Calculations with PBEsol in GPAW 26.7.0 are used to determine the pressure at which Mg2Cd4Se3S3 (P3m1) has a lattice parameter c of 19.988 Å, within 0.040 Å. Runs can be carried out at 0, 2, 4, 6 and 8 GPa, and at no other settings.

A first calculation is made at 0 GPa and gives 20.396 Å. Given that pressure usually shortens the lattice parameters, and that the present value is too high, the setting 4 GPa follows. Its result is 19.977 Å.

With this value inside the tolerance, no further runs are needed. Between the runs, interpolation gives about 3.89 GPa as the setting for exactly 19.988 Å.